Which of the crystals of space group P2_1/m has the wanted band gap?

Among 15 crystals of space group P2_1/m, the one with a band gap of 0.731 eV is to be found, to within 0.100 eV. The candidates are calculated one at a time in VASP with rev-vdW-DF2. Earlier calculations have provided the mean nearest-neighbour distance of all candidates. They are collected in the following table.

```
candidate  mean nearest-neighbour distance (Å)
TiMoTeSe3                               2.5831
P4S5                                    2.1309
Sn2PbO3                                 2.1983
PdSeO3                                  1.8100
Sn3SO6                                  1.8444
HfTiTeSe3                               2.6486
Sn2Se3S                                 2.6789
TiTe3                                   2.8289
Pb3SO6                                  1.8791
PtSnSe4                                 2.5942
WMoTe3Se                                2.6400
Ge3SO6                                  1.7235
MoO3                                    1.7698
Cd3SO6                                  1.8749
HfS3                                    2.3419
```

Among crystals of space group P2_1/m, a larger mean nearest-neighbour distance has mostly been found together with a smaller band gap in earlier results. The search is guided by this rule.

First, P4S5 is calculated, and a value of 2.066 eV is found. The result lies above the target. For this reason WMoTe3Se is taken next, as its mean nearest-neighbour distance is larger (2.6400 Å). A value of 0.691 eV is obtained. With 0.691 eV, the result for WMoTe3Se lies within the tolerance, so the search is finished.